**Adjusting pressure to reach a target volume per atom for SnS2 (CdI2 type)**

PBEsol calculations in the unnamed code are used to find the pressure at which SnS2 (CdI2 type) has a volume per atom of 12.79 Å³, to within 0.20 Å³. Runs are limited to -2, -1, 0, 1.5, 15, 30, 50, 75 and 100 GPa.

Starting at 0 GPa, the result is 21.15 Å³. Current value: too high. It is known that pressure lowers the volume per atom. This points to 1.5 GPa as the next setting, and it gives 20.45 Å³. From a linear estimate, the target lies at about 17.9 GPa. Running the nearest setting, 15 GPa: 17.51 Å³. On a straight line through the last two runs, the target falls at about 36.7 GPa. The run at 30 GPa, closest to that, gives 15.93 Å³. Drawing a straight line through the last two results gives about 59.8 GPa. 50 GPa is the nearest setting and yields 14.57 Å³. A straight line through the last two runs reaches the target at about 76.2 GPa. Nearest available setting: 75 GPa, giving 13.33 Å³. Not far enough yet. 100 GPa, further on, yields 12.39 Å³. The target of 12.79 Å³ falls between the results of two adjacent settings, 75 GPa and 100 GPa. Both miss the tolerance, so the search stops without a match. The best available is 100 GPa at 12.39 Å³. A linear estimate places the target at about 89.4 GPa.